At what biaxial strain in the (001) plane does the minimum direct gap of NaBr (rock salt) reach 4.15 eV, within 0.01 eV? Calculations with PBEsol in Quantum ESPRESSO answer this. Each run must use one of the listed settings. These are -3.6, -2.4, -1.2 and 0 %.

We start at 0 %. The result is 4.05 eV. The first run used the setting at one end of the range. Its result was too low. Only settings on one side remain, so -1.2 % comes next. It gives 4.10 eV. The linear estimate from the last two runs is -2.4 %. Nearest to that is -2.4 %, which gives 4.15 eV. The result matches 4.15 eV within the tolerance. We stop here.